This search covers 11 crystals that contain lanthanum. The target effective electron mass is 0.454 mₑ, with a tolerance of 0.070 mₑ. One candidate at a time is calculated with r2SCAN, using the unnamed plane-wave code.

We already have the band gap of each candidate from earlier calculations. The values are as follows.

| candidate | structure | band gap (eV) |
|---|---|---|
| LaLuGa2O6 | I-42m | 4.377 |
| LaAg2BiSe2O2 | P4mm | 0.735 |
| LaYV2O8 | I-4 | 3.227 |
| LaLu3Al4O12 | Im-3m | 3.733 |
| LaYAl2O6 | P4/mmm | 3.676 |
| CaLa2SiO6 | R-3 | 4.715 |
| LaScAl2O6 | P-3m1 | 4.003 |
| La2Lu2Y2O9 | P3m1 | 4.040 |
| LaScO3 | I4/mcm | 3.749 |
| La2BeSb2Te | P-6m2 | 0.936 |
| La2Hf2O7 | Fd-3m | 4.757 |

Earlier results for crystals that contain lanthanum show a pattern. Those with a larger band gap mostly have a larger effective electron mass. This guides our choice among them.

1. We start with La2Hf2O7. The calculation gives 2.186 mₑ.
2. This result is too high. A crystal with a smaller band gap is tried next. That is LaYAl2O6, with a band gap of 3.676 eV. It gives 0.518 mₑ.

The value meets the target of 0.454 mₑ. The search ends with this crystal.